### How the biaxial strain in the (11-20) plane sets the effective hole mass of AlGa3In2N6 (P3m1)

For AlGa3In2N6 (P3m1), we look for the biaxial strain in the (11-20) plane that brings the effective hole mass to 0.44 mₑ, allowing a tolerance of 0.01 mₑ. Each run is a PBE calculation in VASP. The settings open to us are limited to -1.6, -0.8, 0 and +0.8 %, so only these can be considered.

We begin at 0 %, which gives 0.40 mₑ. The result falls short of the target, and we do not yet know which way to go. So we try -1.6 %, where the value is 0.44 mₑ. This is within the tolerance, so the search ends here.